# Finding the share of Ga replaced by Al that gives GaAs (zinc blende) its target Poisson's ratio

At which share of Ga replaced by Al does the Poisson's ratio of GaAs (zinc blende) hit 0.264, within 0.001? We find out by running PBEsol calculations in VASP 6.6.1. For this study, runs are limited to 0, 25, 50, 75 and 100 %, with nothing in between.

At 25 %, the first result is 0.251.

Since the result is too low and a single run gives no direction, we add a run at 50 %, which gives 0.258.

From the last two runs, a linear estimate lands at about 71 %. The closest setting we can use is 75 %. Result: 0.264.

That is inside the tolerance, so the search stops here after three runs.